Which thickness of a film with (100) faces brings the ionisation energy of GaAlP2 (P-4m2) to 5.521 eV, give or take 0.003 eV? The answer comes from PBEsol+D3 calculations in GPAW 26.7.0. These calculations start from structures that had already been relaxed with PBE. No values are stored for settings other than 5.8, 9.7, 13.6 and 17.5 Å.

The search opens with a run at 9.7 Å, which gives 5.545 eV.

At this point the value is too high. To find out which way to go, a run at 17.5 Å is added, and it gives 5.519 eV. With the target of 5.521 eV met within the tolerance, the search ends.